### A wanted mean nearest-neighbour distance for MoN (NiAs type) by adjusting the pressure

Sought: the pressure that brings the mean nearest-neighbour distance of MoN (NiAs type) to 2.1523 Å, within 0.0009 Å. Each run uses optB86b-vdW in VASP 6.6.1. Runs are restricted to 0, 2.5, 5, 7.5 and 10 GPa, and the search is confined to these settings.

Starting at 2.5 GPa, the result is 2.1659 Å. It is known that pressure usually brings the atoms closer together. Because the current value is too high, the next run used 5 GPa and obtained 2.1613 Å.

A linear estimate puts the target at roughly 9.9 GPa, so the next run is at 10 GPa, the closest setting. It gives 2.1526 Å. This is within the tolerance. The search is complete after three runs.